We have 12 crystals of space group Cm and want the one whose minimum direct gap is 1.7 eV, within 0.1 eV. Each candidate gets its own r2SCAN+D3(BJ) calculation in VASP, one after another.

To start with, this is the volume per atom of each candidate from earlier calculations:

| candidate | volume per atom (Å³) |
|---|---|
| In3SbAsP | 29.145 |
| WMo3Se7S | 20.174 |
| BiSb3Te5Se | 32.501 |
| W2MoSe3S3 | 19.328 |
| Ga4In2Se3S3 | 24.600 |
| AlB7N8 | 9.553 |
| NaZr2HO5 | 12.719 |
| Ga2TeSe | 27.491 |
| Sc4Bi2Te8Se | 31.174 |
| InSb3Te6 | 32.371 |
| W2SnSe2S4 | 20.574 |
| Ga6TeSe5 | 25.535 |

Among earlier results for crystals of space group Cm, those with a larger volume per atom mostly have a smaller minimum direct gap, so that is what guides the choice here.

The first candidate is In3SbAsP, with a minimum direct gap of 0.2 eV. The value is too low. The next choice is therefore W2MoSe3S3, which has a smaller volume per atom of 19.328 Å³, and its result is 1.7 eV. So W2MoSe3S3 is our answer, at 1.7 eV against a target of 1.7 eV, found in two runs.